This memo describes a search among 10 cadmium-doped crystals for a crystal whose maximum gap near the Fermi level is 0.52 eV, within 0.10 eV. Each candidate is calculated in turn with PBEsol in Quantum ESPRESSO. The following table gives the change in volume per atom of the candidates, based on earlier calculations.

| candidate | crystal structure | defect | change in volume (%) |
|---|---|---|---|
| ScGa2InO6 | P-3m1 | Cd-doped, cell of 30 atoms | 3.0 |
| AlB2N3 | I-4m2 | Cd-doped, cell of 30 atoms | 2.9 |
| YGa3N4 | P-43m | Cd-doped, cell of 32 atoms | -0.9 |
| Li2AlGaO4 | C2/m | Cd-doped, cell of 32 atoms | 3.3 |
| Zn3SeS2 | P3m1 | Cd-doped, cell of 36 atoms | 1.4 |
| AlGaCu2O4 | P-3m1 | Cd-doped, cell of 32 atoms | 3.5 |
| ScGaN2 | R-3m | Cd-doped, cell of 28 atoms | 1.3 |
| Al3Ga2In3N8 | P3m1 | Cd-doped, cell of 48 atoms | 1.1 |
| In2O3 | Ia-3 | Cd-doped, cell of 40 atoms | 0.5 |
| AlF3 | R-3c | Cd-doped, cell of 32 atoms | 3.3 |

For cadmium-doped crystals, earlier results indicate that the maximum gap near the Fermi level is mostly larger where the change in volume per atom is larger. The choice of candidates follows this trend.

The search begins with Cd-doped AlGaCu2O4. Its maximum gap near the Fermi level is 1.30 eV. This is too high, so the next candidate has a smaller change in volume per atom: Cd-doped AlB2N3, whose change in volume per atom is 2.9 %. It gives 2.81 eV. With Cd-doped AlB2N3, the value moved away from the target despite the rule of thumb, so the change in volume per atom is not the whole story. The search carries on from here. Since the value is too high, the next choice is Cd-doped Al3Ga2In3N8, with a smaller change in volume per atom of 1.1 %. The result is 0.56 eV. With this result, the search for a crystal near 0.52 eV is complete.